Calculations with PET-OMAD-S in UPET determine at which biaxial strain in the (100) plane the density of Ga3In5Sb5P3 (Pm) comes to 5.32 g/cm³ within 0.01 g/cm³. The available settings are limited to -1.2, 0, +1.2 and +2.4 %.

A first run at 0 % gives a value of 5.38 g/cm³. We know that stretching a crystal usually lowers its density. As the present value is too high, the search continues with +1.2 % and obtains 5.32 g/cm³. The result meets the target of 5.32 g/cm³ within the tolerance, so the search stops after two runs.